# The biaxial strain in the (0001) plane that gives Sn2SeS3 (R-3m) a chosen minimum direct gap

Task: find the biaxial strain in the (0001) plane at which the minimum direct gap of Sn2SeS3 (R-3m) reaches 1.57 eV, within 0.01 eV. Calculations with mBJ in VASP answer this. All crystals were relaxed with r2SCAN first. At -2.4, -1.2, 0, +1.2 and +2.4 % a run is possible, and at no other setting.

Starting at -2.4 % yields 1.60 eV. Already at an end of the range, the first run gave a value that is too high. That leaves settings on one side only. Next is 0 %, which gives 1.55 eV. By a linear estimate, the target lies near -1.0 %. The next run uses the nearest setting, -1.2 %, and returns 1.57 eV. Here the search ends, since the result is within the tolerance.

Listed here in chronological order are all the runs just described.

\begin{tabular}{lr}
\hline
strain (\%) & minimum direct gap (eV) \\
\hline
-2.4 & 1.60 \\
0 & 1.55 \\
-1.2 & 1.57 \\
\hline
\end{tabular}